### Finding the biaxial strain in the (001) plane that gives MgPb3O4 (I4mm) a chosen band gap

This page records a search for the biaxial strain in the (001) plane at which the band gap of MgPb3O4 (I4mm) comes to 2.09 eV, with a tolerance of 0.01 eV. All runs use rev-vdW-DF2 in VASP. Any answer must be taken from the settings that can actually be run, which are 0, +0.75, +1.5 and +2.25 %.

The search begins with a run at 0 %, giving 2.14 eV.

The first setting tried sits at the edge of the range, and the result was too high. Only settings on one side are left to try. +1.5 % comes next and yields 2.09 eV.

That is close enough to the target of 2.09 eV, and the search stops after two runs.